We want the strain along [111] under uniaxial stress at which the minimum direct gap of KTaO3 (cubic perovskite) comes to 2.512 eV, give or take 0.010 eV. Calculations with PBE in the unnamed code should tell us. Keep in mind that the calculations can only be done at -4.5, -3, -1.5 and 0 %.

The first run, at 0 %, gives 2.782 eV. Too high at the very first setting, which was already at the edge of the range. So the search can only continue on one side, and −1.5 % is the next stop. It returns 2.703 eV.

From the last two runs, a linear estimate lands at about −5.1 %. The closest setting we can use is −4.5 %. Result: 2.515 eV. That is inside the tolerance, so the search stops here after three runs.